Which pressure gives SrTiO3 (P4mm) a density of 5.52 g/cm³, to within 0.02 g/cm³? PBEsol runs in VASP settle this. The accessible settings are limited to 0, 5, 10, 15 and 20 GPa.

The first run, at 0 GPa, gives 5.15 g/cm³. So far the value is too low, and pressure raises the density. Hence the next run uses 10 GPa. Result: 5.41 g/cm³. A linear estimate from the last two runs gives about 14.2 GPa. The next run uses the nearest setting, 15 GPa, and gives 5.52 g/cm³. That is within the tolerance. The search stops here, after three runs.

Every run made so far is collected below, earliest first.

| pressure (GPa) | density (g/cm³) |
|---|---|
| 0 | 5.15 |
| 10 | 5.41 |
| 15 | 5.52 |